Here the search runs over crystals, not settings: 9 crystals that contain caesium, each calculated in turn with PBEsol in FLEUR, until one has a minimum direct gap of 2.8 eV within 0.1 eV. The structures used here come from an earlier relaxation with PBE, a different method.

Each candidate's mean atomic mass is already available:

<table>
<tr><th>candidate</th><th>mean atomic mass (u)</th></tr>
<tr><td>Cs2NaYCl6 (Fm-3m)</td><td>59.0</td></tr>
<tr><td>Cs2LaLuS4 (C2/m)</td><td>88.5</td></tr>
<tr><td>Cs2BaPbCl6 (P4/mmm)</td><td>82.3</td></tr>
<tr><td>Cs2HF (R-3m)</td><td>71.5</td></tr>
<tr><td>Cs2GePbI6 (P4/mmm)</td><td>130.7</td></tr>
<tr><td>Cs2RbYCl6 (Fm-3m)</td><td>65.3</td></tr>
<tr><td>CsNbO3 (Amm2)</td><td>54.8</td></tr>
<tr><td>Cs2SnBr6 (Fm-3m)</td><td>96.0</td></tr>
<tr><td>Cs2Pt (P6_3/mmc)</td><td>153.6</td></tr>
</table>

Earlier results show a rule for crystals that contain caesium: if the mean atomic mass is higher, the minimum direct gap is mostly smaller. The choice follows this rule. Starting with CsNbO3, we get a minimum direct gap of 4.2 eV. This lies above the target. A crystal with a higher mean atomic mass comes next, namely Cs2BaPbCl6 (82.3 u), and the result is 2.7 eV. That is close enough to the target of 2.8 eV, so this crystal is the answer.